Which biaxial strain in the (100) plane brings the net spin moment per atom of Fe5CoB6 (Amm2) to 0.56 μB, give or take 0.01 μB? The answer comes from PBE calculations in GPAW. The data set covers 0, +1.2, +2.4 and +3.6 % and no intermediate settings.

The search opens with a run at 0 %, which gives 0.51 μB.

Starting from an end of the range produced a value that was too low, so all remaining candidates lie on one side. Next in line is +1.2 %, with a result of 0.57 μB.

With the target of 0.56 μB met within the tolerance, the search ends.

Interpolated between the runs, +1.00 % is roughly where exactly 0.56 μB would be reached.